Finding the biaxial strain in the (0001) plane at which Ti2CN (R-3m) reaches a target Fermi velocity

The goal is a Fermi velocity of 6.178 ×10⁵ m/s for Ti2CN (R-3m), within 0.010 ×10⁵ m/s, by adjusting the biaxial strain in the (0001) plane. The runs below were done with r2SCAN in GPAW 26.7.0. Only the following settings can be run: 0, +1, +2 and +3 %.

I started at +2 %, which gives 6.015 ×10⁵ m/s. The value is below the target. With only one point the direction is unknown, so I tried +1 % next, which gives 6.100 ×10⁵ m/s. Drawing a straight line through the last two points puts the target near +0.1 %. I used 0 %, the closest available setting, and got 6.176 ×10⁵ m/s. That counts as a match for the target, and the search is finished after three runs.